## Search over biaxial strain in the (001) plane for the target volume per atom of Al2GaInO6 (Cm)

This memo records a search for the biaxial strain in the (001) plane at which Al2GaInO6 (Cm) has a volume per atom of 10.819 Å³, within 0.020 Å³, using MACE-MPA-0 in MACE. Runs are available only at the following settings: -1, 0, +1 and +2 %.

At 0 %, the first result is 10.958 Å³.

Value so far: too high. Known behaviour: stretching a crystal usually gives it more volume. Next setting: -1 %, result 10.827 Å³.

The target of 10.819 Å³ is met within tolerance, and the search stops here.